The goal is a maximum atomic spin moment of 2.07 μB, within 0.01 μB, for Ti4CrN5 (R-3m). The setting to adjust is the pressure, and each run uses WC in FLEUR. Structures were not relaxed with the method used here but earlier, with PBE. You may choose from 0, 3, 6 and 12 GPa, and no other settings are possible.

The search begins at 0 GPa, which gives 2.10 μB. Since the starting setting was an extreme one and its result came out too high, the search can only move in one direction. Trying 6 GPa gives 2.03 μB. Drawing a straight line through the last two results gives an estimate of about 2.6 GPa. We run at 3 GPa, the nearest available setting, and get 2.07 μB. With this, the result is within the tolerance and we stop after three runs.